This part concerns AlGaPN (P3m1). Using LDA calculations in CP2K, I search for the strain along [11-20] under uniaxial stress at which its volume per atom is 15.23 Å³, give or take 0.02 Å³. For this question I am limited to the settings -2.4, -1.2, 0, +1.2 and +2.4 %, and I cannot place runs between them.

I started at 0 %, which gives 15.08 Å³.

The value so far was too low. Since stretching a crystal usually gives it more volume, I moved to +2.4 %, on the side this points to, and obtained 15.24 Å³.

This result lies within the tolerance, and I ended the search at this point.

From interpolation between the runs, I put the exact point for 15.23 Å³ at about +2.25 %.